### Finding the biaxial strain in the (100) plane at which MgGeO3 (Cmcm) reaches a target minimum direct gap

Find the biaxial strain in the (100) plane at which MgGeO3 (Cmcm) has a minimum direct gap of 4.031 eV, within 0.010 eV. The runs use MVS in VASP. The geometries come from an earlier relaxation with another method, r2SCAN. We may compute the crystal at -1, -0.5, 0, +0.5 and +1 % and at no other setting.

The first run, at 0 %, gives 4.162 eV. This is too high, and one run cannot show which way to go, so a second run is made at -0.5 %. It gives 4.217 eV.

Drawing a straight line through the last two points puts the target near +1.19 %. We run the nearest setting, +1 %, and get 4.027 eV. This is within the tolerance, and the search stops here, after three runs.

The following table summarizes every run described above, in order.

| strain (%) | minimum direct gap (eV) |
|---|---|
| 0 | 4.162 |
| -0.5 | 4.217 |
| 1 | 4.027 |